The pressure at which the lattice parameter b of TaPt2Te6 (C2/m) reaches 3.93 Å, within 0.01 Å, is sought by calculations with r2SCAN+D3(BJ) in VASP 6.6.1. No settings other than 0, 1.5, 3 and 4.5 GPa were considered in the runs.

Starting at 0 GPa, a value of 3.95 Å is obtained.

It is known that pressure usually shortens the lattice parameters. As the current value is too high, 3 GPa is run next and gives 3.91 Å.

The target is estimated at about 1.5 GPa by a straight line through the last two points. A run at 1.5 GPa, the nearest available setting, gives 3.93 Å.

The target is thus met within the tolerance after three runs.

The runs are summarised in the following table, in the order in which they were carried out.

| pressure (GPa) | b (Å) |
|---|---|
| 0 | 3.95 |
| 3 | 3.91 |
| 1.5 | 3.93 |